## Band gap among crystals that contain boron

We search 8 crystals that contain boron for a band gap of 3.260 eV, within 0.100 eV, calculating one candidate at a time with vdW-DF-C09 in SIESTA. Before these calculations, all structures had been relaxed with PBE.

For all candidates, the mean atomic mass is known in advance:

```
candidate         mean atomic mass (u)
Al2Ga3BN6 (P3m1)                    30
AlGaBN3 (P3m1)                      25
ZrWB4 (P-6m2)                       53
Y3Al2BN6 (P3m1)                     35
LaAl2BO6 (R32)                      30
Sc3Al2BN6 (P3m1)                    24
FeNiB2 (I-4m2)                      34
LaSc2BO6 (R32)                      34
```

Among crystals that contain boron, a higher mean atomic mass has mostly gone with a smaller band gap in earlier results, and the search uses this as a guide.

1. The search begins with Al2Ga3BN6. Its band gap is 2.697 eV.
2. Being below the target, this calls for a lower mean atomic mass. AlGaBN3, at 25 u, gives 3.278 eV.

This result lies within the tolerance, so this crystal is the one looked for.